**The minimum direct gap across crystals of three elements and the search for a desired value**

Which of 8 crystals of three elements attains a minimum direct gap of 3.7 eV, within a tolerance of 0.1 eV? Candidates are calculated in turn, at the PBE+U+D3(BJ) level in the unnamed code.

For each candidate, the mean atomic mass is available beforehand, as shown below.

| candidate | mean atomic mass (u) |
|---|---|
| Na3AgO2 (R-3m) | 35 |
| WMoSe4 (P-6m2) | 99 |
| Mg5ZnO6 (P4/mmm) | 24 |
| Cu3AgO2 (R-3m) | 55 |
| WMoS4 (P-6m2) | 68 |
| AgAu3O2 (R-3m) | 122 |
| Mg5ZnSe6 (P4/mmm) | 55 |
| Zr3TiO8 (Pmm2) | 37 |

Which candidate to try is decided with reference to crystals of three elements, for which earlier work shows that a higher mean atomic mass is mostly accompanied by a smaller minimum direct gap.

The first candidate is AgAu3O2, whose minimum direct gap comes out at 1.1 eV. As the result falls short of the target, the next candidate should have a lower mean atomic mass. Cu3AgO2, with 55 u, yields 0.3 eV. The calculation for Cu3AgO2 runs counter to the rule of thumb and takes the result further from the target. Clearly, the mean atomic mass is not the whole story, and the search continues. Being too low, the result points towards a lower mean atomic mass. The choice falls on Na3AgO2 (35 u), which gives 1.6 eV. The next candidate, Mg5ZnO6, has a lower mean atomic mass, namely 24 u, since the last result was too low. Its value is 3.7 eV. This crystal therefore meets the requirement, and the search is complete.